**Searching crystals that contain ruthenium for a crystal with a wanted density of states near the Fermi level**

Among 8 crystals that contain ruthenium, we look for a density of states near the Fermi level of 0.870 states/eV per atom, allowing 0.020 states/eV per atom. Candidates are calculated one after another with PBE in VASP. Each candidate's mean atomic mass is already available, as shown below.

```
candidate,structure,mean atomic mass (u)
SrTaRu2Si2,P4mm,88
Sr2RuBiO6,P4/mmm,58
AlAgPtRu2,I4mm,106
Ni2RuSi6,I4/mmm,43
Ta2Ru2CN3,P3m1,77
Al6CuRu2,C2/m,48
Al4CoAgRu2,R-3m,60
Pd3Ru3Si2Ge,P-6,83
```

Since earlier results for crystals that contain ruthenium mostly pair a higher mean atomic mass with a higher density of states near the Fermi level, we choose candidates accordingly. Starting with Ta2Ru2CN3, we obtain a density of states near the Fermi level of 0.620 states/eV per atom. The value is too low, and Pd3Ru3Si2Ge, having a higher mean atomic mass of 83 u, is therefore examined. It gives 0.880 states/eV per atom. That matches the target of 0.870 states/eV per atom, so this is the crystal sought.